# Tuning the lattice parameter a of BaNbAl2O6 (I-42m) by pressure

At which pressure does the lattice parameter a of BaNbAl2O6 (I-42m) come to 5.3026 Å? The answer is found by calculations with CHGNet 0.3.0 in the chgnet package. A deviation of up to 0.0050 Å is accepted. The available settings are limited to 0, 2, 4 and 6 GPa.

The first run is at 0 GPa. It gives 5.4079 Å. The current value is too high. It is known that pressure usually shortens the lattice parameters. The search therefore moves to 2 GPa, which gives 5.3564 Å.

The linear estimate through the two latest points is 4.1 GPa. Rounded to an available setting, this is 4 GPa. The calculation there gives 5.3307 Å. Fitting a straight line to the last two runs gives an estimate of 6.2 GPa. The run is made at 6 GPa, the nearest available setting. The result is 5.3018 Å. This meets the tolerance. The workflow ends the search.